To find the biaxial strain in the (001) plane at which Sc5In2N7 (C2/m) has a minimum direct gap of 0.818 eV (within 0.005 eV), I ran a series of PBEsol calculations in VASP 6.6.1. No settings other than -2.25, -1.5, -0.75 and 0 % can be used for the runs.

At -2.25 %, the calculation gives 0.715 eV. With the first run at the end of the available range giving a value that is too low, all remaining settings lie on one side of it. Of these, -1.5 % is tried next and gives 0.753 eV. Drawing a straight line through the two most recent points puts the target near -0.22 %, so the next run is at 0 %, the closest setting available, and it yields 0.821 eV. This agrees with 0.818 eV within the tolerance, so no further runs are needed.